An ionisation energy target and a screen of films with (110) faces

To find a crystal among 12 films with (110) faces with an ionisation energy of 3.438 eV (within 0.090 eV), I calculated candidates one at a time using r2SCAN in the unnamed plane-wave code.

Here is the band gap for each candidate, taken from earlier calculations:

```
candidate,crystal structure,film,band gap (eV)
AlWO4(110),C2/m,9.7 Å,1.3
Cu2SiS3(110),Cmc2_1,10.9 Å,1.4
ZnS(110),zinc blende,11.6 Å,2.9
AuSbTe(110),C2/c,12.6 Å,0.4
Mg2C(110),antifluorite,15.3 Å,0.9
SiS2(110),I-42d,11.7 Å,2.8
LaNiBi(110),half-Heusler,11.7 Å,0.2
Li2S(110),antifluorite,10.1 Å,4.0
LiH(110),rock salt,14.2 Å,3.6
BAs(110),zinc blende,20.4 Å,0.5
BeSnAs2(110),I-42d,11.9 Å,0.6
CuBSe2(110),I-42d,5.6 Å,1.0
```

Earlier results for films with (110) faces show that those with a larger band gap mostly have a higher ionisation energy, which helps guide the choice.

The first candidate is SiS2(110), and its ionisation energy comes out as 7.031 eV. Since the result is above the target, I picked AuSbTe(110), with a smaller band gap of 0.4 eV, and got 4.859 eV. With the last result too high, LaNiBi(110) follows (band gap 0.2 eV, which is smaller), and it gives 3.431 eV. Close enough: this is the crystal that was wanted.